The aim is to find the strain along [0001] under uniaxial stress at which the minimum direct gap of Zn4Te3Se (R3m) reaches 0.64 eV, within 0.01 eV. This is determined by calculations with PBE in Quantum ESPRESSO 7.5. The setting can take only the values -1.5, -0.75, 0, +0.75 and +1.5 %, and no others are available for calculation.

The initial run is made at 0 % and gives 0.61 eV. With the value too low and the trend unknown, the next run is placed at −1.5 %, giving 0.67 eV. The straight line through the two most recent points crosses the target at about −0.75 %. A run at −0.75 %, the nearest available setting, gives 0.64 eV. This satisfies the tolerance. In total the search comprised three runs.